### Choosing the strain along a shortest lattice vector under uniaxial stress at which WS2 (single layer) attains a required band gap

This section looks for the strain along a shortest lattice vector under uniaxial stress at which the band gap of WS2 (single layer) comes to 1.39 eV (to within 0.02 eV). The calculations use LDA in PySCF 2.15.1. The crystal structures had been relaxed beforehand with another method, PBE. Calculations can be run only at the following settings: 0, +1.5, +3 and +4.5 %.

The first run, at 0 %, gives 1.86 eV. With the first setting already at the limit of the range and its result too high, every remaining candidate lies on one side. Next in line is +3 %, with a result of 1.55 eV. A linear estimate from the last two runs puts the target at roughly +4.5 %. We therefore run at +4.5 %, the closest available setting, and obtain 1.40 eV. This is within the tolerance of the target, and the search is complete.